Search over share of Se replaced by S for Ga2Se3 (Cc): the band gap should come to 1.724 eV within 0.040 eV. Calculations: PBE, VASP 6.6.1. Calculations can be done at 0, 33.3, 50, 83.3 and 100 % only.

At 83.3 % the calculation gives 1.408 eV. Too low. One run does not show which way to go, so a second run is made at 33.3 %: 1.084 eV. Wrong direction. Next run on the other side, at 100 %: 1.743 eV. This is within the tolerance, so the search ends.